Here we want to know what biaxial strain in the (11-20) plane brings the maximum atomic spin moment of TiCoGe (P-62m) to 0.32 μB, within a tolerance of 0.02 μB. Each step is a calculation with PBE using Quantum ESPRESSO. You cannot pick any value you like here. Runs are possible at -1.2, 0, +1.2 and +2.4 %, and at no other settings.

The first calculation, at 0 %, gives 0.27 μB. Since the result is too low and a single run cannot show the direction, we try +1.2 % next, which gives 0.23 μB.

A straight line through the last two runs reaches the target at about -1.5 %. The nearest available setting is -1.2 %, which gives 0.36 μB. Since -1.2 % and 0 % are neighbouring settings and their results lie on opposite sides of 0.32 μB, there is nothing in between to try, and neither result is within the tolerance. The best we can report is -1.2 %, with 0.36 μB. Linear interpolation between the two gives about -0.7 % as the point where the target would be reached.

For reference, here are all the runs from this walkthrough, listed in the order they were carried out.

| strain (%) | max. spin moment of an atom (μB) |
|---|---|
| 0 | 0.27 |
| 1.2 | 0.23 |
| -1.2 | 0.36 |